Matching a target minimum direct gap among crystals of three elements

This search uses HSE06 in the unnamed plane-wave code to calculate the minimum direct gap of 9 crystals of three elements, one at a time, until one comes to 5.84 eV within 0.20 eV. From previous calculations, the mean nearest-neighbour distance of every candidate is known. The table lists them.

| candidate | mean nearest-neighbour distance (Å) |
|---|---|
| LaSiO (R-3m) | 2.40 |
| Ga3PN2 (Cmc2_1) | 2.03 |
| In4AsP3 (P3m1) | 2.57 |
| BaTiS4 (C2/c) | 2.32 |
| YNbO4 (I4_1/a) | 1.94 |
| LaTaO4 (Cmc2_1) | 2.02 |
| ScAgS2 (P3m1) | 2.52 |
| ZnBeTe2 (I-42d) | 2.50 |
| Al4GaN5 (R-3m) | 2.03 |

Among crystals of three elements, a larger mean nearest-neighbour distance has mostly gone with a smaller minimum direct gap in earlier results. That is used here to pick candidates. Candidate one is LaSiO, and it gives 1.24 eV. The result is below the target. Moving to a smaller mean nearest-neighbour distance, we try YNbO4 (1.94 Å), which gives 5.74 eV. This crystal fits the target, and the search ends here.